The task is to find, among 9 crystals of space group R-3, one whose effective hole mass is 2.714 mₑ, within 0.090 mₑ. Candidates are calculated one after another with rev-vdW-DF2 in VASP 6.6.1.

For each candidate, the band gap from earlier calculations is listed here.

| candidate | band gap (eV) |
|---|---|
| SbI3 | 1.955 |
| ZnPTe3 | 0.490 |
| HfSnO3 | 2.305 |
| Na2ReI6 | 0.535 |
| CrBr3 | 1.323 |
| AsI3 | 1.926 |
| Ge2H2O3 | 4.241 |
| CdPTe3 | 0.361 |
| PbPTe3 | 0.463 |

Earlier results for crystals of space group R-3 show that those with a larger band gap mostly have a larger effective hole mass. We use this to guide the choice. We start with Na2ReI6. Its effective hole mass comes out as 2.034 mₑ. The result is below the target, which points to a crystal with a larger band gap. For CrBr3, with a band gap of 1.323 eV, the value obtained is 2.775 mₑ. The search is complete: CrBr3 gives 2.775 mₑ, found in two runs.